One candidate at a time, the Young's modulus of 13 crystals that contain silicon is calculated with GFN1-xTB in tblite 0.8.0 until one comes to 41 GPa within 9 GPa.

The volume per atom of each candidate, from earlier calculations, is listed below.

```json
[
  {"candidate": "Si10GeSn5", "structure": "P2", "volume per atom (Å³)": 24.367},
  {"candidate": "Si5Sn", "structure": "I-4m2", "volume per atom (Å³)": 23.395},
  {"candidate": "Si5GeSnC3", "structure": "Cm", "volume per atom (Å³)": 15.558},
  {"candidate": "Si9Sn", "structure": "R3m", "volume per atom (Å³)": 22.815},
  {"candidate": "Si2Ge", "structure": "P-3m1", "volume per atom (Å³)": 22.700},
  {"candidate": "Si5Sn", "structure": "P2/m", "volume per atom (Å³)": 23.346},
  {"candidate": "Si4GePbN8", "structure": "F-43m", "volume per atom (Å³)": 10.136},
  {"candidate": "Si2Ge4SnPb", "structure": "Cm", "volume per atom (Å³)": 26.187},
  {"candidate": "Si4SnC5", "structure": "I-4m2", "volume per atom (Å³)": 11.658},
  {"candidate": "Si5SnC6", "structure": "R3", "volume per atom (Å³)": 11.575},
  {"candidate": "Si2Ge4SnPb", "structure": "P3m1", "volume per atom (Å³)": 26.869},
  {"candidate": "TiSi8SnC10", "structure": "R3m", "volume per atom (Å³)": 11.467},
  {"candidate": "SiGe4Sn3", "structure": "P-43m", "volume per atom (Å³)": 26.669}
]
```

Earlier results for crystals that contain silicon show that those with a larger volume per atom mostly have a lower Young's modulus, which guides the choice.

First comes Si4GePbN8. Its Young's modulus is 325 GPa. Above target. Next is Si2Ge4SnPb (P3m1), whose volume per atom is larger, at 26.869 Å³. It returns 42 GPa. Close enough to 41 GPa, so this crystal is the one looked for.